This search covers 14 films with (010) faces and looks for a density of states near the Fermi level of 0.55 states/eV per atom within 0.03 states/eV per atom, using PBE as implemented in VASP for one candidate after another.

From earlier calculations we already know the mean nearest-neighbour distance of every candidate. Here they are:

| candidate | crystal structure | film | mean nearest-neighbour distance (Å) |
|---|---|---|---|
| RhRu3(010) | Pmmn | 4.3 Å | 2.5443 |
| CoNiSiGe(010) | Pmc2_1 | 11.8 Å | 2.2885 |
| Co3NiCu(010) | Imm2 | 5.3 Å | 2.4322 |
| AlCo(010) | C2/m | 3.9 Å | 2.4044 |
| TiNiSi(010) | Pnma | 3.7 Å | 2.3520 |
| TaNi2Pd2Si2Ge(010) | – | 12 Å, Ta at the surface | 2.3972 |
| Co4Pd(010) | Immm | 7.1 Å | 2.4236 |
| ZrTi2N3(010) | Immm | 8.8 Å | 2.0964 |
| NbWMo(010) | Fmm2 | 11.4 Å | 2.7309 |
| Fe3CoNi2(010) | C2/m | 5.4 Å | 2.4106 |
| CoNiCuSn(010) | P2_1/m | 6.4 Å | 2.5214 |
| Hf4CN(010) | Cmmm | 7.6 Å | 2.2304 |
| NbMo(010) | Cmmm | 11.5 Å | 2.7437 |
| Co3Te4Se2(010) | – | 9 Å, Se at the surface | 2.4738 |

Earlier results for films with (010) faces show that those with a larger mean nearest-neighbour distance mostly have a higher density of states near the Fermi level. We use this to guide the choice among the candidates.

We begin with AlCo(010) and obtain 0.98 states/eV per atom.

To bring the value down we choose a smaller mean nearest-neighbour distance: Hf4CN(010) has 2.2304 Å and gives 0.83 states/eV per atom.

The result is above the target. We move to a smaller mean nearest-neighbour distance and pick ZrTi2N3(010) (2.0964 Å), which gives 0.50 states/eV per atom.

This search ended without a match. Going by the results so far and the rule that guided the search, the crystal we want should have a mean nearest-neighbour distance between 2.0964 Å and 2.2304 Å, but none of the candidates we have not yet tried falls in that range. The closest we came was ZrTi2N3(010), at 0.50 states/eV per atom.